## Crystals of space group R32 screened for a wanted formation energy

This section identifies which of 10 crystals of space group R32 has a formation energy of -3.21 eV/atom, within 0.10 eV/atom. We calculated candidates one by one with PBEsol in the unnamed code.

The candidates and their mean nearest-neighbour distance, taken from earlier calculations, are given below.

```
candidate  mean nearest-neighbour distance (Å)
ZrAl2PbO6                                1.970
SrZrAl2O6                                1.955
BaHfAl2O6                                1.989
Sc2ZrPbO6                                2.048
BaZrAl2O6                                1.990
Cr3Pt2W3                                 2.462
BaTiAl2O6                                1.920
Au5Sn                                    2.896
La2ZrPbO6                                2.172
CaZrAl2O6                                1.931
```

For crystals of space group R32, earlier results show that the formation energy is mostly higher where the mean nearest-neighbour distance is larger. The search made use of this. For ZrAl2PbO6, the first candidate, the formation energy is -2.62 eV/atom. The result exceeds the target. CaZrAl2O6, with its smaller mean nearest-neighbour distance of 1.931 Å, gives -3.15 eV/atom. This crystal meets the target of -3.21 eV/atom, and the search ends.